This section describes a search for the biaxial strain in the (001) plane that brings the volume per atom of SnSiO4 (Cmmm) to 9.65 Å³, within a tolerance of 0.02 Å³. All runs used SCAN in VASP. Only the settings -3, -2, -1 and 0 % are accessible in these calculations.

A first run at 0 % gives 9.83 Å³.

At this point the value is too high. It is known that stretching a crystal usually gives it more volume. Following this, we chose -1 %, which gives 9.70 Å³.

The value approached the target without reaching it, so the next run is further along, at -3 %. This yields 9.46 Å³.

The results at -3 % and -1 % bracket the target. A run at -2 %, in between, yields 9.58 Å³.

Settings -2 % and -1 % are adjacent, and their results enclose the target of 9.65 Å³. Neither is close enough, however. The best available choice is -1 %, which gives 9.70 Å³. Drawing a straight line between the two results, one would expect the target near -1.4 %.